For ZrC (rock salt), we look for the share of Zr replaced by Hf that gives a shear modulus of 147 GPa within 1 GPa. The shear modulus is calculated with PET-OMAD-S, using UPET 0.3.1. For this question, the set of allowed settings is fixed: 0, 25, 50, 75 and 100 %.

The first run, at 100 %, gives 160 GPa.

The result of the first run, made at the edge of the range of settings, was above the target. This leaves settings on one side only. Of these, 50 % is run next, with the result 147 GPa.

No further runs are needed, because this value is within the tolerance. In total, the search took two runs.